The question here is at which biaxial strain in the (001) plane the minimum optical phonon frequency of HfSi2SnO8 (I-4m2) reaches 127 cm⁻¹, within 2 cm⁻¹. Calculations with MACE-MPA-0 in MACE 0.3.16 are used to answer it. Runs are possible at -3.6, -2.4, -1.2 and 0 % and at no other setting.

The search begins at 0 %. The result is 136 cm⁻¹. The starting setting sat at the edge of what is available, and the value it produced is too high. That leaves only settings on one side. Running -2.4 % next gives 112 cm⁻¹.

A linear estimate from the last two runs puts the target at about -0.9 %. We run the nearest available setting, -1.2 %, and get 127 cm⁻¹. This is within the tolerance, so the search ends here after three runs.

The table below lists every run described above, in the order in which they were carried out.

| strain (%) | min. optical phonon at Γ (cm⁻¹) |
|---|---|
| 0 | 136 |
| -2.4 | 112 |
| -1.2 | 127 |